The task is to find the pressure at which Ca2TiSnO6 (P4/mmm) has a mean nearest-neighbour distance of 2.056 Å, within 0.002 Å. I use rigid-ion Morse calculations in LAMMPS for it. I can run the calculations at 0, 3, 6, 9 and 12 GPa and at no other settings.

The first run, at 0 GPa, gives 2.098 Å. So far the value comes out too high. I choose 6 GPa next because pressure usually brings the atoms closer together, and it gives 2.076 Å. Drawing a straight line through the last two results, I expect the target near 11.5 GPa. I run the nearest available setting, 12 GPa, and get 2.057 Å. That is within the tolerance, and the search stops here.